### Tuning the density of CsAgO (I4/mmm) through the biaxial strain in the (001) plane

In this example we search for a value of the biaxial strain in the (001) plane. At that value, the density of CsAgO (I4/mmm) should be 5.104 g/cm³, give or take 0.010 g/cm³. We use PET-MAD-S 1.6 in UPET 0.3.1 for every run. Only the following settings can be chosen for a run: -2, -1, 0, +1 and +2 %.

The first run is at 0 %. It gives 5.238 g/cm³.

The current value is too high. Here the physics helps, since stretching a crystal usually lowers its density. The next setting is therefore +1 %. It gives 5.167 g/cm³.

Draw a straight line through the last two runs. It reaches the target at about +1.9 %. The nearest available setting is +2 %, which gives 5.100 g/cm³.

We have hit the target within the tolerance. The search is over.